This search aims to find the thickness of a film with (0001) faces at which AlN (P6_3/mmc) attains an ionisation energy of 6.285 eV, to within 0.008 eV, using HSE06@PBE calculations in GPAW. The crystal structures used here had been relaxed beforehand with a different method, PBE. Runs were possible at 6.3, 8.4, 10.5 and 12.6 Å and at no other settings, which limits the question to these points.

A first calculation at 6.3 Å gives 6.320 eV. With the first run at a limit of the range and its value too high, the search could move in one direction only. It turned next to 10.5 Å, and the result was 6.216 eV. Because the target lies between the results for 6.3 Å and 10.5 Å, we place the next run at 8.4 Å, which gives 6.285 eV. This lies within the tolerance, so the search ends here.

The table below lists every run described above, in the order in which it was made.

```
thickness (Å)  ionisation energy (eV)
6.3                             6.320
10.5                            6.216
8.4                             6.285
```